**Finding the strain along [010] under uniaxial stress at which TaAlO4 (Pbcn) reaches a target transverse strain**

The strain along [010] under uniaxial stress is sought at which the transverse strain of TaAlO4 (Pbcn) reaches -0.301 %, within 0.060 %. This is answered by calculations with PET-OMat-S in UPET. No settings other than -2, -1, +1 and +2 % can be used for the runs.

The starting point is -2 %. There, 0.573 % is found.

The present value is too high. The side to search is set by a known relation: a crystal that is stretched in one direction usually shrinks across it. Accordingly -1 % is used. It yields 0.289 %.

By a linear estimate, about +1.1 % is needed. This is rounded to +1 %. There, -0.284 % is obtained.

The target of -0.301 % is met at +1 %, with -0.284 %. All together, three runs were needed.